Question: which of 9 crystals of four elements has an effective hole mass of 1.4 mₑ, within 0.1 mₑ? The effective hole mass is calculated for one candidate at a time with PBEsol in GPAW.

Below are the candidates with their minimum direct gap, obtained in earlier calculations.

| candidate | minimum direct gap (eV) |
|---|---|
| KNaH2O2 (Pm) | 2.881 |
| ScInC3N6 (Cm) | 1.855 |
| Al3Cu2AgO6 (C2/m) | 2.164 |
| Al6Sb3As2P (Cm) | 0.415 |
| Ti2SnPb3O9 (P4mm) | 2.059 |
| Al3BAs2P2 (Pmm2) | 0.571 |
| CaZrTa2O8 (C2) | 3.659 |
| Zn2CdHgTe4 (Cm) | 0.455 |
| SrCaAsI (Pmm2) | 1.014 |

Within crystals of four elements, the minimum direct gap and the effective hole mass have tended to rise together: those with a larger minimum direct gap mostly have a larger effective hole mass. This informs the choice.

First up is Ti2SnPb3O9, at 0.6 mₑ.

Next, CaZrTa2O8, picked for its larger minimum direct gap of 3.659 eV because the last value was too low. It returns 1.9 mₑ.

Drawing a straight line through the last two points places the target near a minimum direct gap of 3.044 eV. KNaH2O2 (2.881 eV) is nearest among those left and gives 1.6 mₑ.

From the last two results, a linear estimate calls for a minimum direct gap of roughly 2.362 eV. Next is Al3Cu2AgO6, with 2.164 eV, returning 1.4 mₑ.

That matches the target of 1.4 mₑ, and the search ends after four runs.